Ionisation energy across films that contain silicon: locating a wanted value

The task is to find which of 10 films that contain silicon has an ionisation energy of 9.0 eV, within 0.1 eV. The ionisation energy is calculated for one candidate at a time with MS2 in VASP 6.6.1. The relaxation of the structures was carried out with PBE, before the calculations reported here.

We start from the band gap of the candidates, taken from earlier calculations and collected in the table below.

```
candidate       crystal structure             film  band gap (eV)
HfSiO4(010)                  Cmmm           13.1 Å           1.81
SiO2(100)                  rutile            8.5 Å           5.05
SiGeO4(010)              P2_12_12            9.4 Å           3.50
Si2N2O(010)                Cmc2_1           11.1 Å           3.41
Si2GeN4(010)               P2_1/m            7.5 Å           1.11
SiS2(110)                   I-42d           14.0 Å           2.85
Si3N4(0001)                P6_3/m            7.3 Å           2.16
Si4GeSn(100)                 Imm2  8.1 Å, H-capped           1.33
Mg4SiGe(11-20)               R-3m            9.0 Å           0.77
TiSiC2(11-20)                P3m1            9.7 Å           1.14
```

Earlier results for films that contain silicon show that those with a larger band gap mostly have a higher ionisation energy. This guides which candidate to try next.

The first candidate is Si3N4(0001), and its ionisation energy comes out as 5.9 eV. The target lies above this result, so the search continues with SiO2(100), which has a larger band gap of 5.05 eV. It yields 8.9 eV. This is the crystal the search was looking for.